Finding the right biaxial strain in its plane for a chosen mean nearest-neighbour distance in In2Te3 (single layer)

For In2Te3 (single layer), the aim is a mean nearest-neighbour distance of 2.903 Å, within 0.002 Å. The question is what biaxial strain in its plane gets there, and PBEsol calculations in VASP answer it. Not every setting is open to calculation. Runs can be carried out at -2, -1, 0, +1 and +2 % only.

The search opens at 0 %, with a result of 2.912 Å. It is well established that stretching a crystal usually moves its atoms apart. Given that the current value is too high, -1 % is the natural next choice, and it yields 2.903 Å. This lands close enough to the target of 2.903 Å, and the search stops there.